Calculations with HSE06@PBE in GPAW 26.7.0 are used to find the strain along [0001] under uniaxial stress at which MgHfZnSnO6 (R3) has a minimum direct gap of 5.114 eV, within 0.005 eV. Structural relaxation had been carried out separately, with r2SCAN, prior to these calculations. Runs are possible only at the following settings: -1.2, 0, +1.2 and +2.4 %.

A value of 5.098 eV results from the initial run at 0 %. A second run at +2.4 % is needed, because the first value is too low and one run gives no direction. It yields 5.015 eV. The search is reversed after a step in the wrong direction, and −1.2 % is calculated next, giving 5.114 eV. At −1.2 %, the value of 5.114 eV lies within the tolerance of the target, and the search is ended after three runs.